### Finding the share of P replaced by Sb that gives AlGa7As5P3 (Pm) the wanted density

At which share of P replaced by Sb does the density of AlGa7As5P3 (Pm) come to 4.71 g/cm³, within 0.03 g/cm³? We answer this with calculations using PBEsol in VASP. The settings available for the runs were 0, 33.3, 66.7 and 100 %, and no others.

Our first run is at 33.3 %, and it comes out at 4.90 g/cm³. The value is above the target. With only one run we cannot tell which direction helps, so we try 0 % as well, which gives 4.70 g/cm³. The result is within the tolerance, so the search is complete after two runs in total. If we interpolate between the runs, a value of exactly 4.71 g/cm³ would lie near 1.7 %.